### A target effective electron mass among crystals that contain yttrium

This section seeks, among 9 crystals that contain yttrium, one whose effective electron mass is 0.32 mₑ within 0.02 mₑ. Each candidate is calculated in turn with revPBE in SIESTA. Before these calculations, all structures were relaxed with PBE.

The table below lists the band gap of each candidate, taken from earlier calculations.

```json
[
  {"candidate": "YSc2In2N5 (R3m)", "band gap (eV)": 1.3},
  {"candidate": "YAlO3 (I4/mcm)", "band gap (eV)": 3.8},
  {"candidate": "YNbO4 (Imm2)", "band gap (eV)": 3.8},
  {"candidate": "YSc4InN6 (C2)", "band gap (eV)": 0.8},
  {"candidate": "Y2ScBN4 (Cm)", "band gap (eV)": 1.7},
  {"candidate": "LaYAl2O6 (P-3m1)", "band gap (eV)": 3.5},
  {"candidate": "Y2InBN4 (Cm)", "band gap (eV)": 0.3},
  {"candidate": "SrYTaZnO6 (F-43m)", "band gap (eV)": 2.7},
  {"candidate": "YSc4AlInN7 (Imm2)", "band gap (eV)": 0.7}
]
```

Among crystals that contain yttrium, a larger band gap has mostly gone with a larger effective electron mass in earlier results, and the choice of candidates follows this.

1. A first calculation for LaYAl2O6 yields 0.41 mₑ.
2. Too high a result points to a smaller band gap, and Y2ScBN4, at 1.7 eV, is calculated next, yielding 0.48 mₑ.
3. Contrary to expectation, the value for Y2ScBN4 moves away from the target. Clearly band gap is not the only factor, and the search continues. To bring the value down, the next candidate is YSc4InN6, whose band gap is smaller at 0.8 eV. The result is 0.34 mₑ.

This crystal is therefore the one that was sought.